## Searching among crystals of space group P3m1 that contain sulfur for a chosen degree of spin polarisation near the Fermi level

We look for a crystal with a degree of spin polarisation near the Fermi level of 39 %, within 2 %, among 12 crystals of space group P3m1 that contain sulfur. Each candidate is calculated separately with PBE+D3(BJ), using GPAW 26.7.0.

The table below gives the volume per atom of each candidate, taken from earlier calculations.

| candidate | volume per atom (Å³) |
|---|---|
| TiMoTeS3 | 19.176 |
| TiSnSeS3 | 21.026 |
| VSbS4 | 19.887 |
| PtReSeS3 | 18.103 |
| VWTe2S2 | 20.112 |
| VSn2Se3S3 | 21.945 |
| VWTeS3 | 18.359 |
| NbVSe2S2 | 18.948 |
| TiVSeS3 | 18.082 |
| VPbSe3S | 22.109 |
| V2TeSe2S | 19.673 |
| ZrVSe3S | 20.918 |

Previous work on crystals of space group P3m1 that contain sulfur indicates that a larger volume per atom usually accompanies a higher degree of spin polarisation near the Fermi level. This relation helps decide which candidate to try next. We begin with NbVSe2S2, for which the calculation gives 19 %. The result lies below the target, so the next choice is VWTe2S2, with a larger volume per atom of 20.112 Å³. This gives 57 %. A straight line through the last two results puts the target at a volume per atom of about 19.561 Å³. Of the crystals left, V2TeSe2S comes nearest (19.673 Å³), and it gives 46 %. Joining the last two results with a straight line points to a volume per atom of about 19.394 Å³. Among those still untried, TiMoTeS3 (19.176 Å³) is nearest, and its result is 31 %. After four runs, the search ends without a match. The results so far, taken together with the rule that guided the search, indicate that the wanted crystal should have a volume per atom between 19.176 Å³ and 19.673 Å³. None of the untried candidates falls in that range, however. The closest result was that of V2TeSe2S, at 46 %.